Which of the crystals that contain nitrogen has the wanted Debye temperature

The Debye temperature is to be 617.6 K, within 10.0 K, for one of 14 crystals that contain nitrogen. Candidates are calculated singly with PET-OMAD-S, using UPET 0.3.1. For reference, earlier calculations provide the volume per atom of every candidate:

```
candidate   structure  volume per atom (Å³)
Zr2Hf2CN3          Cm                  11.8
Sc2ZnSnN4          Pm                  13.8
ZrHf3N4        P4/mmm                  11.5
YInN2            P3m1                  16.6
Y2Sc2GaN5        C2/m                  12.2
ZrTiTa2N4        Pmm2                  10.5
TaNbW2C2N2         Pm                  10.5
Mo2AsN          P-6m2                  12.6
YAl2GaN4         C2/m                  10.1
YSc3In2N6        Amm2                  12.2
ScAl2InN4        R-3m                  10.1
Al2GaPN2           Cm                  13.4
AlIn6N7         I-4m2                  14.7
Hf2TiCN2         P3m1                  11.0
```

Earlier results for crystals that contain nitrogen show that those with a larger volume per atom mostly have a lower Debye temperature. This guides the choice.

The calculation for ScAl2InN4, taken first, gives 767.5 K. Too high. We therefore take Y2Sc2GaN5, whose volume per atom is larger (12.2 Å³), and obtain 611.4 K. This crystal therefore meets the requirement, which ends the search.